The goal is to find the share of As replaced by Bi that brings the longitudinal speed of sound of InAs (zinc blende) to 2.70 km/s, with a tolerance of 0.02 km/s. Each run is a SevenNet-0 calculation in SevenNet. The settings you can choose from are 0, 25, 50, 75 and 100 %, and nothing in between can be run.

Starting at 25 %, we obtain 3.18 km/s. The result is too high, but a single run cannot tell us which way to move. A second run at 75 % gives 2.69 km/s. That meets the target of 2.70 km/s within the tolerance, and the search ends.